## A wanted lattice parameter a among crystals with the antifluorite structure

Goal: a lattice parameter a of 7.65 Å, with a tolerance of 0.09 Å. Candidates: 9 crystals with the antifluorite structure. Method: r2SCAN+D3(BJ) in GPAW, one crystal per run. Candidates with their known mean atomic mass:

```json
[
  {"candidate": "Zn2Si", "mean atomic mass (u)": 52.9},
  {"candidate": "Rb2Se", "mean atomic mass (u)": 83.3},
  {"candidate": "Mg2Si", "mean atomic mass (u)": 25.6},
  {"candidate": "Li2O", "mean atomic mass (u)": 10.0},
  {"candidate": "Mg2Pb", "mean atomic mass (u)": 85.3},
  {"candidate": "Rb2Te", "mean atomic mass (u)": 99.5},
  {"candidate": "Na2Se", "mean atomic mass (u)": 41.7},
  {"candidate": "Rb2O", "mean atomic mass (u)": 62.3},
  {"candidate": "Mg2Sn", "mean atomic mass (u)": 55.8}
]
```

For crystals with the antifluorite structure, a higher mean atomic mass has mostly come with a larger lattice parameter a in earlier results, and the choice uses this.

Li2O comes first, with a lattice parameter a of 4.58 Å.

Below target, so Mg2Pb is chosen for its higher mean atomic mass of 85.3 u. It yields 6.78 Å.

To bring the value up, the next candidate has a higher mean atomic mass: Rb2Te (99.5 u). It returns 8.48 Å.

No match was found. Given the rule that guided the search and the values found so far, the mean atomic mass of the wanted crystal should fall between 85.3 u and 99.5 u. Every untried candidate lies outside that range. The nearest value came from Rb2Te, at 8.48 Å.